We search for the biaxial strain in the (0001) plane that gives Cd4TeSe2S (P3m1) a strain normal to the plane of -2.3 % within 0.3 %. The strain normal to the plane is calculated with PBEsol in VASP 6.6.1. Only the settings -3, -1.5, +1.5 and +3 % are available for calculation.

The search starts at +1.5 %, which gives -1.4 %.

The last result was too high. The relevant physical fact is that a crystal that is stretched in a plane usually gets thinner across it. Accordingly, +3 % was chosen next. This run gave -2.8 %.

The search ends without a setting that meets the tolerance. The two neighbouring settings +1.5 % and +3 % bracket the target of -2.3 %. Their results both lie outside the tolerance. The closest result is -2.8 %, obtained with +3 %. Interpolating linearly between them gives about +2.5 %.